The target is a minimum direct gap of 3.76 eV, within 0.10 eV. The candidates are 11 crystals of space group R-3c. They are calculated one after the other with PBEsol in Quantum ESPRESSO.

Earlier calculations give the mean nearest-neighbour distance for each candidate. The values are listed below.

| candidate | mean nearest-neighbour distance (Å) |
|---|---|
| Sc2O3 | 2.0559 |
| CaGeO3 | 1.8336 |
| Ca4PdS6 | 2.5610 |
| LiTaO3 | 1.9675 |
| Ba4HfO6 | 2.3477 |
| Ba4PtO6 | 2.3015 |
| CaCO3 | 1.5031 |
| AlCl3 | 2.3354 |
| Na2Sb4O11 | 2.0510 |
| MgSiO3 | 1.6901 |
| LiPO3 | 1.6187 |

We rely on a trend seen in crystals of space group R-3c. There, the minimum direct gap is mostly smaller when the mean nearest-neighbour distance is larger. The trend applies only to crystals of space group R-3c.

For the first candidate, Ba4PtO6, the minimum direct gap is 1.90 eV. Below target. We move to a smaller mean nearest-neighbour distance and calculate LiTaO3, at 1.9675 Å. This gives 3.36 eV. Drawing a straight line through the last two points gives a mean nearest-neighbour distance near 1.8760 Å. CaGeO3, at 1.8336 Å, is the nearest remaining choice. It yields 2.90 eV. Contrary to the rule of thumb, CaGeO3 moved the result away from the target. The mean nearest-neighbour distance does not account for everything. More candidates follow. Since the result is too low, the next choice is LiPO3, with a smaller mean nearest-neighbour distance of 1.6187 Å. The calculation gives 4.31 eV. The last two results, joined by a straight line, suggest a mean nearest-neighbour distance of about 1.7025 Å. Next is MgSiO3, whose mean nearest-neighbour distance of 1.6901 Å comes nearest. It gives 3.81 eV. This crystal meets the target. No further candidates are needed.